### Finding the strain along [0001] under uniaxial stress at which Ga2CS (R3m) has the desired density

The aim is to find the strain along [0001] under uniaxial stress at which the density of Ga2CS (R3m) comes to 4.821 g/cm³, within 0.007 g/cm³. Calculations with MACE-MPA-0 in MACE are used for this. Runs may be made at -2, -1, 0, +1 and +2 %. No other settings are possible.

At 0 %, the first calculation yields 4.783 g/cm³. It is known that stretching a crystal usually lowers its density. With the current value too low, this points to -1 % as the next setting, which gives 4.819 g/cm³. Since this is within the tolerance, the search is closed, having taken two runs in total.